# Search among crystals that contain hydrogen for a given volume per atom

This experiment searches 15 crystals that contain hydrogen for a volume per atom of 35.12 Å³, with a tolerance of 0.40 Å³. The volume per atom of each candidate is obtained separately with SevenNet-0 in SevenNet 0.13.0. Already available for all candidates is the mean atomic mass, tabulated below.

| candidate | mean atomic mass (u) |
|---|---|
| NaZr2HO5 (Cm) | 31.83 |
| SrH2 (fluorite) | 29.88 |
| CaAs2H4O8 (P-1) | 21.46 |
| GaH2F (P4/mmm) | 22.68 |
| K4HBr3 (P4/mmm) | 49.64 |
| CsMnH3 (cubic perovskite) | 38.17 |
| NiH2SO5 (C2/c) | 19.20 |
| GaHF2 (P4/mmm) | 27.18 |
| BaPbH6 (R-3m) | 43.82 |
| CrH2 (fluorite) | 18.00 |
| AlH2F (P4/mmm) | 12.00 |
| BaLiH3 (cubic perovskite) | 29.46 |
| CsCaH3 (cubic perovskite) | 35.20 |
| InH2F (P4/mmm) | 33.96 |
| NbSbH2O6 (R-3) | 31.27 |

Within crystals that contain hydrogen, the mean atomic mass and the volume per atom have so far tended to rise together, those with a higher mean atomic mass mostly having a larger volume per atom. This informs the selection.

First to be calculated is SrH2, with 16.68 Å³.

The result falls short of the target. The next candidate therefore has a higher mean atomic mass: K4HBr3 (49.64 u), which gives 35.03 Å³.

That identifies the crystal in question, and the search stops here.